I need the biaxial strain in the (100) plane at which FeCoB2 (P2_1/m) has a volume per atom of 7.582 Å³, with a tolerance of 0.010 Å³. To find it I ran PET-OMat-S calculations in UPET at several settings. Runs are available only at -3, -2, -1 and 0 %.

At 0 % the result is 7.847 Å³. It is known that stretching a crystal usually gives it more volume. The value I have is too high, so I stepped to -1 % on the appropriate side and obtained 7.751 Å³.

From the last two runs, a linear estimate points to about -2.8 %, so I chose -3 % as the nearest available setting. It gives 7.582 Å³. That is within tolerance, so I stopped there.